At which shear strain between [11-20] and [1-100] does the mean nearest-neighbour distance of CdTe (wurtzite) reach 2.813 Å, within 0.001 Å? We answer this with Stillinger-Weber calculations in LAMMPS. Runs can be carried out at 0, +1.2, +2.4 and +3.6 % but not in between or beyond these settings.

The first run, at 0 %, gives 2.817 Å. Next came +2.4 %, which gave 2.808 Å. It was chosen because the first run, made at the outermost setting, had produced a value that was too high, leaving only the settings on one side. From a linear estimate based on the last two runs, the target lies at about +1.1 %. Running at +1.2 %, the nearest available setting, yields 2.813 Å. That is within the tolerance, so the search stops here.